For Al2PN (P3m1), the question was at which biaxial strain in the (10-10) plane its maximum zone-centre phonon frequency without LO shift would equal 627 cm⁻¹, within 2 cm⁻¹. It was answered with PBEsol calculations run in VASP. No runs were possible at settings other than -1.2, 0, +1.2 and +2.4 %.

The first run, at 0 %, gave 639 cm⁻¹. The value exceeded the target, and one run alone gave no direction. A run at +1.2 % followed and gave 626 cm⁻¹. Since this lay within the tolerance, the search was complete. Interpolating between the runs put exactly 627 cm⁻¹ at about +1.11 %.